At which biaxial strain in the (001) plane does the mean nearest-neighbour distance of SrTiGeO5 (P2_1/c) reach 1.860 Å, within 0.001 Å? PBEsol calculations in the unnamed code answer this. The answer is limited to the computed settings, which are -2.4, -1.2, 0, +1.2 and +2.4 %.

The search begins at +2.4 % with a result of 1.869 Å. The current result is too high, and stretching a crystal usually moves its atoms apart. The search therefore moves to 0 %. This gives 1.860 Å. This satisfies the tolerance. No more settings are tried.